A crystal is sought among 10 crystals of three elements whose maximum zone-centre phonon frequency without LO shift lies within 8.00 cm⁻¹ of 236.60 cm⁻¹. The candidates are calculated in turn with PBEsol, run in GPAW.

The mean nearest-neighbour distance of each candidate is known from earlier calculations and is listed below.

\begin{tabular}{lrr}
\hline
candidate & structure & mean nearest-neighbour distance (Å) \\
\hline
CuAsS2 & P3m1 & 2.310 \\
MnCdS2 & P-3m1 & 2.604 \\
KAgI2 & P-3m1 & 3.142 \\
TaNbW2 & P4/mmm & 2.777 \\
CdSnSe2 & P4/mmm & 2.885 \\
MnCdS2 & P3m1 & 2.420 \\
CdSnTe2 & P4/mmm & 3.059 \\
CdHg2Te3 & P3m1 & 2.811 \\
TlPbBr3 & cubic perovskite & 3.150 \\
Mg3Te2S & I-4m2 & 2.632 \\
\hline
\end{tabular}

For crystals of three elements, earlier results suggest that a larger mean nearest-neighbour distance usually comes with a lower maximum zone-centre phonon frequency without LO shift, so the choice follows that trend.

The search begins with MnCdS2 (P-3m1), and the result is 260.16 cm⁻¹. This is too high, so a crystal with a larger mean nearest-neighbour distance is taken next: TaNbW2, with 2.777 Å. It gives 241.77 cm⁻¹. With a result this close to 236.60 cm⁻¹, this crystal is the one looked for, and the search is complete.